We want to find the pressure at which Rb3CrBr6 (I4/mmm) has a maximum atomic spin moment of 2.769 μB, give or take 0.010 μB. To do so, we run calculations with PBEsol in VASP. It helps to keep in mind that the calculations cover just 0, 2, 4 and 8 GPa, and nothing beyond these settings.

Starting at 0 GPa, the calculation returns 2.885 μB. The first run already used a setting at one end of the available range, and its result came out too high. That leaves only settings on one side to try, so the next run uses 2 GPa. It gives 2.840 μB. If the result changed in a straight line, the target would lie at about 5.2 GPa. The run at 4 GPa, the nearest available setting, gives 2.804 μB. That was a move in the right direction, though it fell short. Going further, to 8 GPa, gives 2.746 μB. Two adjacent settings, 4 GPa and 8 GPa, produce results on opposite sides of 2.769 μB, but both are too far from it to count. The search therefore finds no suitable setting. The closest result belongs to 8 GPa, at 2.746 μB, and linear interpolation between the two puts the target near 6.4 GPa.